The target was a transverse speed of sound of 1.8 km/s, within 0.1 km/s, among 10 crystals of space group P31m. Each candidate was calculated separately with PET-OMat-S in UPET. The mean atomic mass was already known for every candidate, as listed below.

<table>
<tr><th>candidate</th><th>mean atomic mass (u)</th></tr>
<tr><td>ScAl2In3N6</td><td>44.0</td></tr>
<tr><td>Ga6AsN5</td><td>46.9</td></tr>
<tr><td>AlIn5N6</td><td>57.1</td></tr>
<tr><td>Zn3Cd3TeSe3S2</td><td>80.2</td></tr>
<tr><td>Mg3Zn2CdTe6</td><td>90.1</td></tr>
<tr><td>In5BN6</td><td>55.7</td></tr>
<tr><td>Ta3Nb2VN6</td><td>72.0</td></tr>
<tr><td>Sc3Al3In5BN12</td><td>40.4</td></tr>
<tr><td>Al6P5N</td><td>27.6</td></tr>
<tr><td>Al3GaB2N6</td><td>21.4</td></tr>
</table>

In earlier results for crystals of space group P31m, those with a higher mean atomic mass had mostly shown a lower transverse speed of sound. The candidates were selected on this basis.

First, In5BN6 was calculated, giving 3.1 km/s.

This was too high, so a crystal with a higher mean atomic mass came next: Zn3Cd3TeSe3S2, with 80.2 u. It gave 2.0 km/s.

A linear estimate through the last two results suggested a mean atomic mass near 84.7 u. The nearest remaining candidate, Mg3Zn2CdTe6 at 90.1 u, yielded 1.8 km/s.

This was the crystal that had been looked for, and the search ended.